## Screening crystals that contain gold by maximum atomic spin moment

Calculations with PBE in VASP 6.6.1 are used, one candidate at a time, to find which of 10 crystals that contain gold reaches a maximum atomic spin moment of 3.63 μB, allowing 0.05 μB.

Earlier calculations give the density of states near the Fermi level of each candidate, as listed in the table below.

| candidate | structure | DOS within 0.2 eV of the Fermi level (states/eV per atom) |
|---|---|---|
| Mn2CuAuAs2 | P-4m2 | 0.463 |
| Fe2NiAu | P2/m | 0.869 |
| Ni5Au3 | I4/mmm | 1.492 |
| Mn4Zn3Au | P4/mmm | 0.618 |
| MnAuSb | half-Heusler | 0.477 |
| Fe2Co3Au3 | P-4m2 | 0.833 |
| FeAuP | P-62m | 0.830 |
| FeAuIr6 | P4/mmm | 1.297 |
| ZrMnInAu | P4mm | 0.772 |
| MnAuSi | half-Heusler | 0.210 |

For crystals that contain gold, earlier calculations indicate that where the density of states near the Fermi level is higher, the maximum atomic spin moment is mostly smaller. This trend steers the search.

The calculation for MnAuSb, the first candidate, yields a maximum atomic spin moment of 4.15 μB. As the result is too high, the search moves to a higher density of states near the Fermi level and takes Mn4Zn3Au (0.618 states/eV per atom), which comes out at 3.65 μB. This result lies within the tolerance, and the crystal is the one sought.